## Search over pressure for a target density in NaF (rock salt)

Goal: find the pressure at which the density of NaF (rock salt) reaches 3.309 g/cm³, within 0.020 g/cm³. Calculations with r2SCAN+rVV10 in VASP 6.6.1 are used to answer this. Only 0, 3, 6 and 9 GPa are available as settings for the runs.

The search starts at 0 GPa, which gives 2.961 g/cm³. Result too low at this point. It is known that pressure raises the density. Following that, 6 GPa was tried and gave 3.207 g/cm³. A straight line through the last two runs reaches the target near 8.5 GPa. The nearest available setting is 9 GPa, which gives 3.304 g/cm³. That is within tolerance, so the search stops here.